One at a time, 14 crystals of space group Pnma are examined with PBEsol in GPAW to find a crystal whose volume per atom comes to 9.196 Å³, within 0.900 Å³.

The mean atomic mass is already known for each candidate and is listed in the following table.

| candidate | mean atomic mass (u) |
|---|---|
| Ca3AsN | 42 |
| MgGeO3 | 29 |
| NbP | 62 |
| K3LiGe4 | 52 |
| KFeCl3 | 40 |
| Sr2Pb | 127 |
| Na3LiGe4 | 46 |
| Cs3LiGe4 | 87 |
| CoP | 45 |
| Rb3LiGe4 | 69 |
| BaHfTe3 | 140 |
| TaFeP | 89 |
| CoGe | 66 |
| KTaO3 | 54 |

Among crystals of space group Pnma, previous calculations indicate that a higher mean atomic mass usually goes with a larger volume per atom. This trend informs which candidate to examine next.

1. The search starts with CoP, which gives 11.150 Å³.
2. The last result lies above the target, which points to a crystal with a lower mean atomic mass. KFeCl3, at 40 u, produces 22.297 Å³.
3. Despite its mean atomic mass, KFeCl3 leaves the value further from the target than before. The guide is imperfect, and the search goes on from here. Since the value is too high, the next candidate should have a lower mean atomic mass. MgGeO3, with 29 u, gives 9.307 Å³.

This crystal is therefore the one sought, and the search ends here.